## Searching crystals that contain silicon for a chosen minimum direct gap

Among 12 crystals that contain silicon, we look for one with a minimum direct gap of 2.833 eV, to within 0.070 eV. Each candidate is calculated in turn with GFN1-xTB, using tblite. The crystal structures were relaxed beforehand with PBE.

We already know the mean atomic mass of all candidates, as follows.

\begin{tabular}{lrr}
\hline
candidate & structure & mean atomic mass (u) \\
\hline
Si3Ge2 & R3m & 46 \\
Si7SnC8 & Cm & 26 \\
Si7PbC8 & P3m1 & 31 \\
Si6SnC7 & I-4m2 & 27 \\
Si7GeC8 & P3m1 & 23 \\
Si7SnC8 & P3m1 & 26 \\
Si13Ge3 & Pm & 36 \\
Si9Ge & R3m & 33 \\
Si5SnC6 & P3m1 & 28 \\
HfSi7C8 & P3m1 & 29 \\
ZrSi4C5 & R3m & 26 \\
Si6Ge & R3m & 34 \\
\hline
\end{tabular}

We are guided by earlier results for crystals that contain silicon, in which those with a higher mean atomic mass mostly show a smaller minimum direct gap.

1. First we calculate Si7PbC8 and obtain 2.296 eV.
2. We are below the target, so we move to a lower mean atomic mass and take Si6SnC7 (27 u). The result is 2.007 eV.
3. Si6SnC7 did not behave as the rule of thumb predicts, since its result moved away from the target. So the mean atomic mass is not everything, and we continue. Since the value is too low, we pick a candidate with a lower mean atomic mass. That is Si7GeC8, at 23 u, which yields 2.872 eV.

With this crystal the target of 2.833 eV is met, and the search ends after three runs.